**Which pressure yields the wanted minimum optical phonon frequency in RbLuAsI (R3m)**

Which pressure gives RbLuAsI (R3m) a minimum optical phonon frequency of 63 cm⁻¹? A deviation of up to 1 cm⁻¹ is accepted. The minimum optical phonon frequency is calculated with PBEsol in VASP. Runs are possible only at 0, 1, 2 and 4 GPa.

At 0 GPa, the result is 58 cm⁻¹.
The value from the first run is too low. That run used an extreme setting, so every remaining setting lies on one side. We try 2 GPa next and get 68 cm⁻¹.
The linear estimate from the last two runs is about 1.0 GPa. We take 1 GPa, the nearest available, and obtain 63 cm⁻¹.
At 1 GPa we have 63 cm⁻¹, close enough to 63 cm⁻¹. The search ends after three runs.

The table lists all runs in the order they were made.

| pressure (GPa) | min. optical phonon at Γ (cm⁻¹) |
|---|---|
| 0 | 58 |
| 2 | 68 |
| 1 | 63 |